The question is this. At which share of Zn replaced by Cd does the lattice parameter a of MgZn3O4 (Cmc2_1) reach 6.5596 Å, within 0.0300 Å? Calculations with PBEsol in Quantum ESPRESSO will answer it. The choice of setting is limited. A run can be made at 0, 16.7, 66.7, 83.3 and 100 % only.

At 0 %, the starting point, the value is 6.4793 Å. The value from the first run is too low. That run used the outermost setting, so nothing lies further in that direction. We therefore turn to 16.7 %, and obtain 6.5716 Å. This lies within the tolerance of the target, so the search ends.